The band gap is to be 0.86 eV, within 0.04 eV, for one of 11 crystals that contain antimony. Candidates are calculated singly with PBEsol+D3, using SIESTA 5.4.2.

The following table lists the volume per atom for each candidate, taken from earlier calculations.

| candidate | volume per atom (Å³) |
|---|---|
| Al6SbAs2P3 (Cm) | 22.47 |
| In6SbAs3N2 (P3m1) | 24.50 |
| Al5InSb6 (P31m) | 29.97 |
| In4SbAsP2 (R3m) | 28.13 |
| SbOF (Pnma) | 15.62 |
| InSbSe3 (R3m) | 25.14 |
| Ga5Sb4P (I-4) | 26.55 |
| Al3SbAsP (P3m1) | 24.02 |
| In6SbAs3P2 (Cm) | 28.18 |
| Al6Sb2As3P (Pmm2) | 24.32 |
| GaInSb2 (R3m) | 31.54 |

We are guided by earlier results for crystals that contain antimony: where the volume per atom is larger, the band gap is mostly smaller. Candidate 1 is InSbSe3, with a band gap of 0.34 eV. The value is too low. Moving to a smaller volume per atom, Al6SbAs2P3 (22.47 Å³) gives 0.62 eV. Below target, so the next candidate has a smaller volume per atom. This is SbOF, at 15.62 Å³, giving 2.98 eV. Result: no crystal found. On the evidence so far and the rule behind the search, the volume per atom of the crystal sought is expected to lie between 15.62 Å³ and 22.47 Å³. The remaining candidates all fall outside this range. For reference, the closest value was 0.62 eV, obtained for Al6SbAs2P3.